The task is to find, among 12 crystals of three elements, one with a volume per atom of 33.126 Å³ ± 1.000 Å³. Candidates are calculated one after another with r2SCAN in VASP. The table gives the known mean atomic mass of all candidates.

| candidate | mean atomic mass (u) |
|---|---|
| Zr2SN2 (P-3m1) | 49 |
| GeBi2Te4 (I-4m2) | 143 |
| VAlO4 (Cmmm) | 24 |
| Sr3GeSe4 (Pm-3m) | 81 |
| Ti2CrN3 (P-3m1) | 32 |
| CsK2Sb (Heusler) | 83 |
| HfTa2Ge6 (C222) | 108 |
| Al8CoCu3 (C222) | 39 |
| Hf3CN2 (I4/mmm) | 96 |
| K2CdCl4 (I4/mmm) | 47 |
| TaWMo3 (Cm) | 131 |
| In4As3P (R3m) | 89 |

Earlier results for crystals of three elements show that those with a higher mean atomic mass mostly have a larger volume per atom. This guides the choice of the next candidate.

The first run is for K2CdCl4 and gives 30.058 Å³. The value is too low. We move to a higher mean atomic mass and take Zr2SN2 (49 u), which gives 14.605 Å³. This runs against the rule of thumb: the result for Zr2SN2 lies further from the target. The mean atomic mass is therefore not the only thing that matters, and the search proceeds. Since the value is too low, the next crystal should have a higher mean atomic mass. The choice is HfTa2Ge6, at 108 u, and it yields 16.439 Å³. The result lies below the target, which points to a higher mean atomic mass. The next candidate is GeBi2Te4, with 143 u, and it gives 33.598 Å³. That is within the tolerance, so this is the crystal the search was meant to find.